This protocol describes a search through 10 crystals of space group P4/mmm that contain carbon for a density of states near the Fermi level of 0.781 states/eV per atom, within 0.010 states/eV per atom. The candidates are calculated one by one with VASP 6.6.1 at the PBE level. The table below lists the mean nearest-neighbour distance of each candidate, known from earlier calculations.

| candidate | mean nearest-neighbour distance (Å) |
|---|---|
| V2BC | 2.1013 |
| BaFeCO2 | 2.1437 |
| TiNbCN | 2.1874 |
| HfNbC2 | 2.2746 |
| TiCrC2 | 2.0828 |
| TaNbC2 | 2.2460 |
| TiTaC2 | 2.2037 |
| ZrNbC2 | 2.2855 |
| Mn6GeSnC2 | 2.0730 |
| TiNbC2 | 2.2046 |

For crystals of space group P4/mmm that contain carbon, earlier results indicate that the density of states near the Fermi level is mostly lower when the mean nearest-neighbour distance is larger. The next candidate is chosen with this in mind.

We begin with HfNbC2. Result: 0.303 states/eV per atom. The value falls short of the target. A candidate with a smaller mean nearest-neighbour distance is Mn6GeSnC2 (2.0730 Å), and its result is 0.774 states/eV per atom. This crystal is therefore the one we were looking for, and the search ends after two runs.